## Searching among crystals that contain selenium for a given effective hole mass

Among 10 crystals that contain selenium, which reaches an effective hole mass of 0.454 mₑ to within 0.010 mₑ? GPAW calculations with GLLB-SC, one candidate at a time, will tell. Geometries come from an earlier relaxation with r2SCAN.

For every candidate, the minimum direct gap is already available from previous calculations and is listed below.

```
candidate           minimum direct gap (eV)
Y2CdSe4 (spinel)                        1.7
MgPbTeSe (P3m1)                         2.8
ZnCd3Te2Se2 (Cm)                        1.1
NbCu3Se2S2 (Cmm2)                       2.9
Ca2MgSe3 (P-3m1)                        4.8
As2Se3 (Pnma)                           1.3
SrSe (rock salt)                        5.0
Be4TeSe3 (P-43m)                        3.4
Cd6Te3Se2S (P3m1)                       0.7
Ge2Sn6Te2Se5S (Pm)                      1.4
```

Earlier results for crystals that contain selenium show that those with a larger minimum direct gap mostly have a larger effective hole mass. This guides the choice of candidates. We start with Cd6Te3Se2S and obtain 0.269 mₑ. Too low, so next comes a crystal with a larger minimum direct gap: MgPbTeSe, at 2.8 eV. It gives 0.542 mₑ. A straight line through the last two results gives a target minimum direct gap of about 2.1 eV. Y2CdSe4, at 1.7 eV, is the closest one left and yields 0.453 mₑ. This crystal is the one sought, and the search ends here.